The question was at which strain along [010] under uniaxial stress the band gap of Si7Ge3 (Cm) comes to 0.453 eV, within 0.010 eV. We answered it with RPBE calculations in SIESTA. The crystal structures had been relaxed beforehand with a different method, PBE. Calculations are available only at -2.4, -1.6, -0.8 and 0 %.

A first calculation at 0 % yielded 0.534 eV. The search began at an extreme setting. That run gave a value above the target. All remaining candidates therefore lie on one side. The next run, at -1.6 %, gives 0.365 eV.

From the last two runs, a linear estimate puts the target at about -0.77 %. The run at the nearest setting, -0.8 %, yielded 0.453 eV. This lies within the tolerance of the target value. No further runs are needed.